The aim is to identify one of 8 crystals of space group P-3m1 with a minimum direct gap of 0.64 eV, accurate to 0.10 eV, and r2SCAN+D3(BJ) calculations in VASP are carried out candidate by candidate. Earlier calculations provide the mean nearest-neighbour distance for every candidate, as summarised below.

| candidate | mean nearest-neighbour distance (Å) |
|---|---|
| Mg3Sb2 | 2.86 |
| In2TeSe | 2.74 |
| Mo2Se3S | 2.49 |
| BTe | 1.99 |
| BS | 1.82 |
| ZrSn3Se4S4 | 2.63 |
| BSe | 1.89 |
| ZnHgSe2 | 2.55 |

Among crystals of space group P-3m1, earlier results indicate that a larger mean nearest-neighbour distance mostly goes together with a smaller minimum direct gap, which served as a guide in selecting the next candidate.

Beginning with BTe, one obtains a minimum direct gap of 2.81 eV. Because the last value is too high, In2TeSe is chosen next for its larger mean nearest-neighbour distance of 2.74 Å, yielding 0.63 eV. As this result meets the target within the tolerance, this crystal is the one being looked for, and the search was complete after two runs.